Calculations with PBEsol+U in Quantum ESPRESSO 7.5 are made for one candidate at a time to find which of 11 crystals of three elements has a minimum direct gap of 2.21 eV to within 0.09 eV.

The volume per atom of each candidate is known from earlier calculations and is listed below.

```json
[
  {"candidate": "ScAgO2", "structure": "R-3m", "volume per atom (Å³)": 13.5},
  {"candidate": "MgZn3Se4", "structure": "P-4m2", "volume per atom (Å³)": 23.3},
  {"candidate": "Zr3HfO8", "structure": "P-43m", "volume per atom (Å³)": 10.9},
  {"candidate": "ScCuSe2", "structure": "I-42d", "volume per atom (Å³)": 23.9},
  {"candidate": "K2ZnO2", "structure": "Immm", "volume per atom (Å³)": 17.3},
  {"candidate": "FeRuTe4", "structure": "P2/m", "volume per atom (Å³)": 22.1},
  {"candidate": "MgZn2O3", "structure": "P-3m1", "volume per atom (Å³)": 9.6},
  {"candidate": "ZnHgS2", "structure": "P3m1", "volume per atom (Å³)": 22.3},
  {"candidate": "PbTiO3", "structure": "Amm2", "volume per atom (Å³)": 12.3},
  {"candidate": "Cd4Se3S", "structure": "P-43m", "volume per atom (Å³)": 27.3},
  {"candidate": "SnSiO4", "structure": "Cmmm", "volume per atom (Å³)": 9.9}
]
```

For crystals of three elements, earlier results link a larger volume per atom to a mostly smaller minimum direct gap. The next candidate is chosen on that basis. SnSiO4 is calculated first and gives 2.11 eV. This is too low, so a crystal with a smaller volume per atom is next: MgZn2O3, with 9.6 Å³. It gives 2.22 eV. The value agrees with 2.21 eV within tolerance, which identifies this crystal as the one being searched for.